Exercise: at which pressure does the Fermi velocity of TaCoRhRu (Pmmm) reach 3.79 ×10⁵ m/s, within 0.01 ×10⁵ m/s? We answer this with calculations using WC in FLEUR MaX-R8.1. The crystal structures were relaxed beforehand with PBE. Only the following settings can be computed: 0, 2.5, 5 and 7.5 GPa.

The first run is at 0 GPa. It gives 3.70 ×10⁵ m/s. The first run used a setting at one end of the range, and its value is too low. Only settings on one side remain. The next run uses 2.5 GPa. It gives 3.74 ×10⁵ m/s. A straight line through the last two runs reaches the target at about 5.6 GPa. The nearest setting available is 5 GPa. It gives 3.79 ×10⁵ m/s. The result lies within the tolerance. We are done after three runs.